Calculations with PET-OMAD-S in UPET were used to find the share of Ti replaced by Zr at which the volume per atom of TiO2 (I4_1/amd) came to 13.9 Å³, to within 0.2 Å³. Runs were available for 0, 25, 50, 75 and 100 %, and only for these.

Starting at 25 %, the calculation returned 12.0 Å³. Too low so far. The direction could not be told from one run, so a run at 0 % was added, which gave 11.3 Å³.

The straight line through the last two points crossed the target at about 93 %. At 100 %, the nearest setting, the result was 14.2 Å³. At 75 %, between 25 % and 100 %, where the target had been bracketed, the result was 13.4 Å³. Neither 75 % nor 100 % gave a result within the tolerance, although the target of 13.9 Å³ lay between their results and no available setting lay between them. The closest result was 14.2 Å³, for 100 %. A straight line between the two results reached the target at about 91 %.